## TlPbI2Br (Pmmm): minimum direct gap against pressure

For TlPbI2Br (Pmmm), the pressure is adjusted until the calculated minimum direct gap lies within 0.007 eV of 1.680 eV. All runs use r2SCAN in VASP 6.6.1. The set of permitted settings is restricted to 0, 0.5, 1, 1.5 and 2 GPa.

Starting at 1.5 GPa, the result is 1.712 eV.
The value exceeds the target, and the direction of the dependence is not yet known. A second run at 2 GPa gives 1.685 eV.
With this result the target of 1.680 eV is reached within the tolerance, and the search stops.